At which share of Te replaced by S does ZnHg2Te3 (Imm2) have a Debye temperature of 203 K? A deviation of up to 2 K is accepted. The search uses r2SCAN calculations run in the unnamed code. The set of accessible settings is limited to 0, 33.3, 66.7 and 100 %.

A first run at 66.7 % gives 185 K.

The value is too low. A single run cannot show the direction. So a second run is made at 33.3 %, giving 170 K.

The last change made things worse. The next setting, 100 %, lies in the opposite direction. It gives 203 K.

This lies within the tolerance. The search ends after three runs.